What biaxial strain in the (0001) plane puts the band gap of LuYO3 (P3m1) at 4.18 eV? Within 0.01 eV is good enough. We try settings one by one with PBE in VASP 6.6.1. The choices are -3, -1.5, 0, +1.5 and +3 %. Those are the only settings we can run.

We start at 0 %. That gives 4.05 eV.

The value is too low. To see which way it moves, we need a second run. At +3 % it's 3.97 eV.

Wrong way. Other side, then: -1.5 %. There we get 4.11 eV.

Put a straight line through those two points. The target sits at roughly -3.7 %. We run -3 %, the nearest setting, and get 4.18 eV.

That is close enough to 4.18 eV. The search is done after four runs.